Target: a lattice parameter a of 3.321 Å for InB3P4 (P-4m2), within 0.005 Å. Setting: share of P replaced by Se. Method: MACE-MPA-0 in MACE 0.3.16. Calculations are available only at 0, 6.25, 12.5 and 25 %.

A first run at 25 % yields 3.394 Å. The search began at an end of the available settings. That result exceeds the target. The next candidate is 6.25 %, on the only side left. It yields 3.323 Å. This value is close enough to 3.321 Å. The search is complete after two runs.